## A target density among crystals that contain arsenic

Using PBEsol in VASP, we calculate the density of 14 crystals that contain arsenic one at a time until one lies within 0.1 g/cm³ of 7.6 g/cm³.

Each candidate's mean atomic mass is already available. The table lists it.

| candidate | mean atomic mass (u) |
|---|---|
| In4BSb4As (R-3m) | 103.2 |
| Na2AsPH8O10 (Pm) | 14.5 |
| GdAs (NiAs type) | 116.1 |
| ZnSiAs2 (P4/mmm) | 60.8 |
| Ga3Sb3As2N4 (P3m1) | 65.0 |
| NaYAsBr (P4/mmm) | 66.7 |
| Cd2As3P (C2) | 80.1 |
| Al2InSbAs2 (Imm2) | 73.4 |
| Ga4InAs4P (I-4) | 72.4 |
| Ga2In2As3N (Fmm2) | 76.0 |
| In5As3P2 (Imm2) | 86.1 |
| Ga2InAs3 (Cm) | 79.8 |
| AlInSbAs (Pm) | 84.6 |
| Ga3InBiAs3 (Amm2) | 94.7 |

Earlier results for crystals that contain arsenic suggest a rule. Those with a higher mean atomic mass mostly show a higher density, and this steers the choice. The first candidate is Na2AsPH8O10. Its density comes out as 2.4 g/cm³. We need a higher value and therefore a higher mean atomic mass. The next candidate, GdAs (116.1 u), yields 7.6 g/cm³. This is the crystal the search was looking for.